Selecting one of the crystals that contain copper by its density

To find which of 11 crystals that contain copper has a density of 8.00 g/cm³ within 0.20 g/cm³, candidates are calculated one at a time with PBE in VASP. Below, each candidate is listed with its mean atomic mass, which is known beforehand.

```
candidate         mean atomic mass (u)
Mn2Al2Cu (P4mm)                     45
CaCu3C2 (P6/mmm)                    42
Ni2Cu (P6_3/mmc)                    60
CuTe (CsCl type)                    96
ZnCu3 (Pm-3n)                       64
CuPt6 (P6/mmm)                     176
ZnCuO (P6_3/mmc)                    48
Cd2Cu2O (P-3m1)                     74
CuMoH6 (P-6m2)                      21
CuRu (Fd-3m)                        82
CuAuS3 (P4mm)                       71
```

The choice is guided by a trend seen in earlier results for crystals that contain copper: those with a higher mean atomic mass mostly show a higher density. The first candidate is CuPt6, with a density of 17.23 g/cm³. To bring the value down, a crystal with a lower mean atomic mass is chosen: Cd2Cu2O, at 74 u. It gives 7.98 g/cm³. This crystal is the one that was looked for, so the search ends after two runs.